For ZnHgSeS (R3m), the strain along [11-20] under uniaxial stress is varied until the uniaxial stress reaches -1.1 GPa within 0.1 GPa. Each run is a MACE-MPA-0 calculation in MACE. At present, the runs are limited to -2, -1, +1 and +2 %.

The search opens with a run at +1 %, which gives 0.5 GPa. The value so far is too high. Since more stretching needs more tensile stress, the next run uses -2 %, which gives -1.1 GPa. With the target of -1.1 GPa met within the tolerance, the search ends.